**Exercise: adjusting the pressure to set the lattice parameter c of NbCo2 (P6_3/mmc)**

At what pressure does the lattice parameter c of NbCo2 (P6_3/mmc) reach 15.295 Å, to within 0.020 Å? We answer this with calculations using PET-OMat-S in UPET. Calculations are possible at 0, 5, 10 and 20 GPa, but not at any setting in between.

A first run at 20 GPa yields 15.113 Å. The value so far is too low. Since pressure usually shortens the lattice parameters, the next setting should be 5 GPa, which gives 15.403 Å. A straight line through the last two runs reaches the target at about 10.6 GPa. The nearest available setting is 10 GPa, which gives 15.296 Å. This result is close enough to the target, so no further runs are needed.